**Finding the biaxial strain in the (0001) plane that gives NbVN2 (P-6) a set density**

Task: find the biaxial strain in the (0001) plane at which the density of NbVN2 (P-6) reaches 6.82 g/cm³ within 0.04 g/cm³, using PET-OMat-S calculations in UPET. Runs can be made at -3, -1.5, 0, +1.5 and +3 % only.

The run at 0 % comes out at 7.20 g/cm³. Value too high. Since stretching a crystal usually lowers its density, next: +1.5 %, giving 7.02 g/cm³. The last two runs, joined by a straight line, point to about +3.2 %. At +3 %, the closest available, the result is 6.85 g/cm³. This lies within the tolerance. Done after three runs.